## A search for formation energy among crystals that contain zinc

The aim is to find, among 11 crystals that contain zinc, one with a formation energy of -0.6134 eV/atom, give or take 0.0800 eV/atom. Candidates are calculated one by one with PBEsol in Quantum ESPRESSO 7.5. For every candidate, the mean atomic mass is known in advance, as the table shows.

\begin{tabular}{lr}
\hline
candidate & mean atomic mass (u) \\
\hline
MgZnO2 (P-3m1) & 30.42 \\
ZnMoN2 (P6\_3/mmc) & 47.34 \\
Zn5CdSb4 (P-42m) & 92.64 \\
NbZn3 (Cu3Au type) & 72.26 \\
K2ZnCl2F2 (I4/mmm) & 36.07 \\
CaZn2Ag (Heusler) & 69.68 \\
Zn3Ag3Au2 (P4mm) & 114.21 \\
Mg3ZnSiSnO8 (R3m) & 29.51 \\
Li2Zn3Te4 (P-43m) & 80.05 \\
Zn4CdSe4S (Imm2) & 72.19 \\
ZnAlGaS4 (I-4) & 41.48 \\
\hline
\end{tabular}

For crystals that contain zinc, earlier data suggest the mean atomic mass and the formation energy mostly rise together: a higher mean atomic mass usually means a higher formation energy. This steers the search.

1. The search opens with K2ZnCl2F2, and the result is -2.0546 eV/atom.
2. The result is below the target. Moving to a higher mean atomic mass, we try Li2Zn3Te4 (80.05 u), which gives -0.5721 eV/atom.

This is the crystal we were looking for, found after two runs.